### Crystals of three elements screened by maximum zone-centre phonon frequency without LO shift

This search goes through 13 crystals of three elements to find a maximum zone-centre phonon frequency without LO shift of 361 cm⁻¹, within 20 cm⁻¹. One candidate is calculated at a time, using PBEsol in GPAW 26.7.0. Previous calculations provide the volume per atom for all candidates:

```
candidate             volume per atom (Å³)
Zn2SeS (P-4m2)                       20.71
Hg2AsBr (P3m1)                       27.27
ZrTiO4 (Cmmm)                        11.50
LiMgP (half-Heusler)                 17.82
Ru2SiGe (P2_1)                       13.52
YNbO4 (P-4m2)                        11.20
Zn2CdO3 (I-4m2)                      13.07
Li2InPb (Heusler)                    20.13
RbLi4La (P6/mmm)                     35.09
TiSiO4 (I4_1md)                       9.16
LaAlH6 (R-3m)                         9.31
RbNaF2 (R-3m)                        16.87
Li2PdSb (F-43m)                      15.67
```

Previous results for crystals of three elements suggest a link: a larger volume per atom mostly comes with a lower maximum zone-centre phonon frequency without LO shift. The choice of candidates follows this.

First comes Zn2SeS, with a maximum zone-centre phonon frequency without LO shift of 287 cm⁻¹. The value lies below the target, so the next candidate needs a smaller volume per atom. Li2InPb, with 20.13 Å³, gives 279 cm⁻¹. This is against the rule of thumb: Li2InPb lies further from the target. Other factors besides the volume per atom matter. The search continues. Since the value is too low, LiMgP is chosen next for its smaller volume per atom, 17.82 Å³. It gives 352 cm⁻¹. This crystal meets the target, which ends the search after three runs.